Problem: at which biaxial strain in the (100) plane does the density of ZrHf2Ti2N5 (Imm2) reach 9.63 g/cm³, within 0.02 g/cm³? Calculations with LDA in SIESTA answer this. The calculations are restricted to the settings -1.6, -0.8, 0, +0.8 and +1.6 %.

The first run, at 0 %, gives 9.67 g/cm³. With the value too high, the next setting is chosen on the side indicated by physics: stretching a crystal usually lowers its density. This gives +0.8 %, with the result 9.57 g/cm³. The search ends without a match. The neighbouring settings 0 % and +0.8 % give results on either side of 9.63 g/cm³, and both lie outside the tolerance. The nearer of the two is 0 % (9.67 g/cm³). Linear interpolation places the target at about +0.32 %.